Search among 12 crystals of space group P3m1 for a volume per atom of 12.5 Å³, within 0.5 Å³. Each candidate is calculated separately with PET-OMat-S, using UPET. For each candidate, the mean atomic mass is already available:

| candidate | mean atomic mass (u) |
|---|---|
| VGe2B | 52 |
| Al2GaBN4 | 24 |
| CdSnTeSe | 109 |
| InAgAu2Sn | 147 |
| MoGeC2 | 48 |
| CaZnCd2O4 | 49 |
| TaNbMo2C2 | 82 |
| AlGa2B3N6 | 24 |
| GaB2PN2 | 25 |
| WSnC2 | 82 |
| FeCoPt | 103 |
| TiMoN | 53 |

Among crystals of space group P3m1, a higher mean atomic mass has mostly gone with a larger volume per atom in earlier results. The search uses this as a guide.

InAgAu2Sn is calculated first and gives 22.8 Å³.

The last result is too high, so the next candidate has a lower mean atomic mass: FeCoPt, with 103 u. It gives 13.1 Å³.

Too high, so a lower mean atomic mass is chosen: WSnC2, at 82 u. Result: 14.7 Å³.

The rule of thumb fails for WSnC2, whose result moved away from the target. So the mean atomic mass is not sufficient as a guide, and the search proceeds. Since the value exceeds the target, we move to a lower mean atomic mass and take TiMoN, whose mean atomic mass is 53 u. The result is 12.3 Å³.

The tolerance is met, and the search ends with this crystal.